Here we search among 8 crystals of space group R3 for a volume per atom of 12.2 Å³. A result within 0.3 Å³ counts as a match. We calculate the candidates one after another with PBE in VASP. The table below lists the mean atomic mass of each candidate, which is already known:

| candidate | mean atomic mass (u) |
|---|---|
| TiCd2GeO6 | 44.1 |
| CaSc2SnO6 | 34.5 |
| MgZn2O3 | 33.8 |
| Be4InAu3 | 92.7 |
| Pd4Se7S | 84.2 |
| Li2NbAsO6 | 27.8 |
| Li2WSnS6 | 50.9 |
| ZnCuPb2O6 | 63.9 |

Earlier results for crystals of space group R3 show that those with a higher mean atomic mass mostly have a larger volume per atom as well. We can use this to guide our choice among the candidates.

To begin, we calculate ZnCuPb2O6 and obtain a volume per atom of 12.7 Å³. The result is above the target. Moving to a lower mean atomic mass leads to Li2WSnS6, whose mean atomic mass is 50.9 u. The calculation gives 22.3 Å³. Against our expectation, Li2WSnS6 lands further from the target. This reminds us that the mean atomic mass is not the whole story. We carry on with the search. Since the value exceeds the target, the next candidate should have a lower mean atomic mass. The calculation for Li2NbAsO6, whose mean atomic mass is 27.8 u, gives 10.7 Å³. Joining the last two results with a straight line points to a mean atomic mass near 30.8 u. We choose MgZn2O3, whose mean atomic mass of 33.8 u is closest, and get 12.3 Å³. This falls within the tolerance, so the search is complete after four runs, and this crystal is our answer.